The target is a volume per atom of 10.114 Å³ for SiC (R3m), within 0.020 Å³. To find the pressure that gives it, runs with PET-MAD-S 1.6 in UPET were made. For this search, the permitted settings are 0, 2, 4, 6 and 8 GPa and no others.

The first run, at 0 GPa, gives 10.350 Å³. So far the value is too high. Since pressure lowers the volume per atom, the next setting lies on the side that corrects this, and 4 GPa gives 10.156 Å³. The last step went the right way but not far enough, so the next run is at 8 GPa, further on. It gives 9.979 Å³. The target lies between the results at 4 GPa and 8 GPa, so the next run is at 6 GPa, between them. It gives 10.066 Å³. Neither 4 GPa nor 6 GPa comes within the tolerance, although their results enclose 10.114 Å³ and no setting lies between them. Of the two, 4 GPa is closer, with 10.156 Å³. Interpolating linearly gives about 4.9 GPa as the point where 10.114 Å³ would be reached.